Runs with PET-OMAD-S in UPET are used to find the share of Pb replaced by Sr at which PbS (rock salt) reaches a mean nearest-neighbour distance of 2.978 Å. A deviation of up to 0.002 Å is accepted. Calculations are available only at 0, 25, 50, 75 and 100 %.

The first run is at 100 %. It gives 2.985 Å.

A value that is too high came from the first run. That run used a setting at the end of the range. The remaining candidates all lie on one side. 75 % comes next. The result is 2.978 Å. This meets the target. At 75 % the value is 2.978 Å. The search took two runs.